Runs with PBEsol in Quantum ESPRESSO were made to find the biaxial strain in the (111) plane at which PbF2 (fluorite) had a density of 8.07 g/cm³, within 0.02 g/cm³. The workflow allowed runs at -3, -1.5, 0, +1.5 and +3 % and at no other settings.

A first calculation was made at 0 %. The result was 7.96 g/cm³.
Because stretching a crystal usually lowers its density, a result that was too low indicated which side to search next. The workflow ran -1.5 % and obtained 8.07 g/cm³.
This met the tolerance, and no further runs were needed. In total, two runs were made.